### Tuning the density of SiGe2SnO8 (C2) by biaxial strain in the (100) plane

Target: a density of 3.713 g/cm³ within 0.020 g/cm³ for SiGe2SnO8 (C2). Variable: biaxial strain in the (100) plane. Calculations: PBEsol, VASP. The admissible settings are -3, -1.5, 0, +1.5 and +3 %, and no others.

The first run is at +3 % and gives 3.635 g/cm³. Result so far: too low. Known relation: stretching a crystal usually lowers its density. Next setting accordingly: +1.5 %. Value: 3.720 g/cm³. This is close enough to the target, and the search ends here after two runs. Interpolation between the runs places exactly 3.713 g/cm³ at about +1.62 %.